There are 13 crystals that contain caesium to choose from, and the goal is a minimum direct gap of 2.903 eV within 0.100 eV. Candidates are calculated in turn with LDA in GPAW. These runs start from structures that had already been relaxed with r2SCAN. The mean atomic mass is already known for every candidate and is listed below.

| candidate | structure | mean atomic mass (u) |
|---|---|---|
| CsLaS2 | R-3m | 84.0 |
| Cs2Te3 | Cmc2_1 | 129.7 |
| CsGeF3 | R3c | 52.5 |
| Cs2PtCl3F3 | Fmm2 | 69.4 |
| CsScSe2 | R-3m | 84.0 |
| Cs2ClF | R-3m | 80.1 |
| Cs3InBr6 | Fm-3m | 99.3 |
| CsHgAs3O6 | R3 | 59.5 |
| Cs2PtH3F3 | Fmm2 | 57.9 |
| CsSnF3 | R3c | 61.7 |
| CsNiI3 | P6_3/mmc | 114.5 |
| CsCdAs3O6 | R3 | 51.5 |
| Cs2SeBr6 | Fm-3m | 91.6 |

For crystals that contain caesium, earlier results link a higher mean atomic mass to a smaller minimum direct gap in most cases. This is used to pick the next candidate. The first candidate is CsHgAs3O6, with a minimum direct gap of 1.820 eV. Since the value falls short, a candidate with a lower mean atomic mass comes next. That is CsGeF3 (52.5 u), which gives 4.124 eV. A linear estimate from the last two points places the target near a mean atomic mass of 56.2 u. The nearest candidate left is Cs2PtH3F3 (57.9 u), which gives 2.611 eV. The closest we got was 2.611 eV for Cs2PtH3F3. Based on the computed values and the rule the search followed, the mean atomic mass we are looking for should lie between 52.5 u and 57.9 u. There is no untried candidate in that range, so the search stops here.